The density of Ga3InSb2As2 (Amm2) as a function of biaxial strain in the (010) plane

We searched for the biaxial strain in the (010) plane that brought the density of Ga3InSb2As2 (Amm2) to 5.053 g/cm³, to within 0.020 g/cm³, using PBE calculations in SIESTA. Only a fixed set of settings was available for the simulations: 0, +1.5, +3 and +4.5 %.

A first calculation at +3 % yielded 4.941 g/cm³. The value so far was too low. Since stretching a crystal usually lowers its density, the next run used +1.5 %, which gave 5.046 g/cm³. With that, the target of 5.053 g/cm³ was met, and the search stopped.